### Which share of Si replaced by Sn gives SiGe (wurtzite) the wanted longitudinal speed of sound

I looked for the share of Si replaced by Sn that brings the longitudinal speed of sound of SiGe (wurtzite) to 5.424 km/s, within 0.200 km/s, using PET-OMAD-S in UPET 0.3.1 and trying one setting after another. Runs are possible only at 0, 33.3, 50, 83.3 and 100 %, so that is the set of settings to choose from.

The first run, at 50 %, gave 4.595 km/s. This was below the target, but with only one run I could not tell which direction to take, so I tried 33.3 % next and got 4.966 km/s. From a linear estimate based on the last two runs, the target should lie near 13 %, so I went to the nearest available setting, 0 %, and got 5.952 km/s. The search ended without a match. The target of 5.424 km/s lies between the results for the neighbouring settings 0 % and 33.3 %, but neither comes within the tolerance. 33.3 % is the closer one, giving 4.966 km/s. Interpolating linearly between the two, the target would be reached at about 18 %.